The task is to find, among 13 crystals that contain magnesium, a crystal with a maximum zone-centre phonon frequency without LO shift of 827.23 cm⁻¹ to within 20.00 cm⁻¹. Each candidate is calculated in turn with SevenNet-0 in SevenNet. The bulk modulus of each candidate is known from earlier calculations and is listed in the following table.

| candidate | structure | bulk modulus (GPa) |
|---|---|---|
| MgCu2SiSe2S2 | Fmm2 | 65 |
| MgHg2Te2S | Imm2 | 36 |
| MgGe2O5 | Cmcm | 163 |
| Mg10GaBi | C2 | 37 |
| Mg2ZnCd3Se6 | P2/m | 31 |
| Mg6ZnSn | P4/mmm | 40 |
| MgSc2N2F2 | F-43m | 96 |
| Mg3Te2Se | Imm2 | 38 |
| Mg6ZnS7 | R-3m | 73 |
| MgAu | CsCl type | 82 |
| Mg3HgS4 | P3m1 | 51 |
| CaMgAsBr | Pmm2 | 31 |
| MgPtO2 | R-3m | 92 |

Previous results for crystals that contain magnesium suggest that their maximum zone-centre phonon frequency without LO shift mostly rises with the bulk modulus, being higher where the bulk modulus is higher. This relation guided which candidates were tried. Starting with Mg6ZnS7, the calculated maximum zone-centre phonon frequency without LO shift is 317.97 cm⁻¹. Since the result lies below the target, we turn to a crystal with a higher bulk modulus, namely MgGe2O5 (163 GPa), which yields 821.55 cm⁻¹. This crystal therefore meets the target of 827.23 cm⁻¹, which completes the search after two runs.